The task is to find which of 16 crystals that contain niobium has a formation energy of −2.8311 eV/atom, within 0.1000 eV/atom. The formation energy is calculated for one candidate at a time with PBEsol in the unnamed code.

The following table gives the mean nearest-neighbour distance for each candidate, as obtained in earlier calculations.

```
candidate,mean nearest-neighbour distance (Å)
TaNbO5 (Pm),1.9209
NbAlCuAg (P4mm),2.6309
NbZn2 (cubic Laves),2.6265
Nb3Ag (Cu3Au type),2.9019
Ti2NbRu3 (P4/mmm),2.6463
ScNbSn2O6 (P4/mmm),2.1261
ZrTa8Nb (P-1),2.8255
ZrNb2CN2 (I4/mmm),2.1992
ZrHfTa2NbC5 (Imm2),2.2339
Nb2W2C3 (I4/mmm),2.1264
Ba3Sr2Ta2Nb2O15 (P3m1),2.0718
HfNb2WN4 (P-6m2),2.1716
TaNbGe (P3m1),2.6217
YNbPb2O6 (Fm-3m),2.1903
Rb4NbGaF12 (P-3m1),2.0957
NbCo6Mo (P-6m2),2.4537
```

In earlier results for crystals that contain niobium, the formation energy has mostly been higher where the mean nearest-neighbour distance is larger, so the mean nearest-neighbour distance serves as a guide for picking candidates. Our first calculation, for HfNb2WN4, gives a formation energy of −1.1229 eV/atom. The target lies below this result, so the search continues with TaNbO5, which has a smaller mean nearest-neighbour distance of 1.9209 Å. It yields −2.7825 eV/atom. That settles it after two runs: this crystal is the one we were looking for.